The question is at which biaxial strain in the (001) plane the volume per atom of W2Mo (Cmme) reaches 16.55 Å³, within 0.03 Å³. This is answered by calculations with r2SCAN in VASP. Runs can only be performed at the following settings: 0, +1.2, +2.4 and +3.6 %.

The first run, at 0 %, gives 15.88 Å³. The value so far is too low. Since stretching a crystal usually gives it more volume, the next run uses +1.2 %, which gives 16.11 Å³. A straight line through the last two runs reaches the target at about +3.5 %. The nearest available setting is +3.6 %, which gives 16.56 Å³. This falls within the tolerance, so the search is complete after three runs.